The aim is to locate the pressure for which the band gap of NaNO3 (R-3c) comes to 3.58 eV within 0.01 eV, using SCAN in VASP 6.6.1. The calculations can only be done at 0, 2.5, 5 and 7.5 GPa, not at values in between.

The first run, at 0 GPa, gives 3.52 eV. The first run used the setting at the very end of the range, and its result was too low, so the search continued with the settings on the only side left, beginning with 2.5 GPa. It gave 3.56 eV. Continuing in the same direction to 5 GPa, since the previous step did not go far enough, gives 3.58 eV. That is within the tolerance of the target, so the search stops here.